### Targeting a specified product of resistivity and mean free path in Ir (fcc) through control of biaxial strain in the (001) plane

This search seeks the biaxial strain in the (001) plane for which Ir (fcc) has a product of resistivity and mean free path of 3.759 ×10⁻¹⁶ Ω m², with a tolerance of 0.009 ×10⁻¹⁶ Ω m². Each run is a PBEsol calculation performed in VASP. Calculations are available only at the following settings: -3, -1.5, 0, +1.5 and +3 %.

At -1.5 %, the initial calculation yields 3.615 ×10⁻¹⁶ Ω m². The result lies below the target. To establish which way to proceed, the calculation is repeated at +1.5 %, with the result 3.715 ×10⁻¹⁶ Ω m². According to a linear estimate based on the last two runs, the target should be met at about +2.8 %. At +3 %, the nearest setting that can be used, the result is 3.756 ×10⁻¹⁶ Ω m². With this result inside the tolerance, the search is complete after three runs.